To settle which biaxial strain in the (001) plane yields a minimum direct gap of 5.272 eV for Mg4ZnO5 (I4/mmm), within 0.020 eV, a series of HSE06 calculations was run in VASP. All values refer to crystal structures that were relaxed beforehand with r2SCAN. Because runs can only be performed at -1.2, 0, +1.2 and +2.4 %, the question comes down to choosing among these settings.

Starting at 0 %, the calculation returns 5.487 eV. That is too high, but a single run does not reveal which way to go, so a second run follows at +2.4 %. It gives 5.260 eV. With that, the target of 5.272 eV is met within the tolerance, and two runs turned out to be enough. Interpolation suggests that precisely 5.272 eV corresponds to a setting of about +2.27 %.